**The pressure that gives LiCdH2 (P4/mmm) a chosen volume per atom**

The task is to find the pressure that brings the volume per atom of LiCdH2 (P4/mmm) to 11.78 Å³, within 0.09 Å³. Each run uses r2SCAN in VASP 6.6.1. Only the settings 0, 2.5, 5 and 10 GPa are available for this search.

The initial setting is 5 GPa, and the result is 10.76 Å³.

The value so far is too low. Since pressure lowers the volume per atom, the search moves to 0 GPa, which gives 11.83 Å³.

The value falls within the tolerance of the target, which ends the search.